Search over strain along [001] under uniaxial stress for a set density in AgAuPb3 (C2)

Aim: find the strain along [001] under uniaxial stress at which AgAuPb3 (C2) has a density of 11.626 g/cm³, within 0.004 g/cm³. The runs use r2SCAN in the unnamed plane-wave code. We can run at -4.5, -3, -1.5 and 0 % and at no other settings.

At 0 % the calculation returns 11.717 g/cm³. Value too high on the first run, at the limit of the range. With only one side left to try, −3 % is the obvious next step. It returns 11.641 g/cm³.

Right direction, too short a step. Moving on to −4.5 % gives 11.627 g/cm³. That is near enough to 11.626 g/cm³. Search finished after three runs.